Target: a work function of 4.47 eV within 0.06 eV, among 15 films that contain germanium. Each candidate is calculated in turn with PBEsol in the unnamed code.

The mean nearest-neighbour distance of the candidates, from earlier calculations:

| candidate | crystal structure | film | mean nearest-neighbour distance (Å) |
|---|---|---|---|
| CaMgSi2Ge2(11-20) | R3m | 5.8 Å | 2.55 |
| LaTiGe2(001) | Cmcm | 4.1 Å | 2.68 |
| MnPdGe(10-10) | – | 10 Å, Pd at the surface | 2.54 |
| Zr2SiGe(010) | Pmn2_1 | 21.0 Å | 2.62 |
| ThGe2(001) | Cmcm | 9.9 Å | 2.73 |
| ThMn2Ge2(100) | I4/mmm | 4.0 Å | 2.50 |
| PdPtSiGe(110) | Pmc2_1 | 9.3 Å | 2.44 |
| SiGe2C(11-20) | P3m1 | 5.2 Å | 2.07 |
| W2MoSi5Ge(010) | Cm | 4.5 Å | 2.50 |
| Pt4SiGe2C(001) | – | 11 Å, C at the surface | 2.20 |
| Zr6GeBi2(10-10) | P-62m | 6.6 Å | 2.79 |
| ZrSi2Ge2SnN8(100) | – | 14 Å, Zr at the surface | 1.81 |
| Ni2SiGe(100) | P2_1 | 4.6 Å | 2.33 |
| CoCuGe2(100) | Pmn2_1 | 5.2 Å | 2.30 |
| Th3ZrSi2Ge2(010) | – | 12 Å, Zr at the surface | 2.79 |

Among films that contain germanium, those with a larger mean nearest-neighbour distance have mostly had a smaller work function in earlier results, which guides the search.

For SiGe2C(11-20), the first candidate, work function is 4.78 eV.

Above the target, so a larger mean nearest-neighbour distance is tried next. Pt4SiGe2C(001), at 2.20 Å, gives 4.56 eV.

A straight line through the last two results puts the target at a mean nearest-neighbour distance of about 2.25 Å. Nearest among those left is CoCuGe2(100) (2.30 Å), giving 4.43 eV.

Close enough to 4.47 eV, so this is the crystal sought.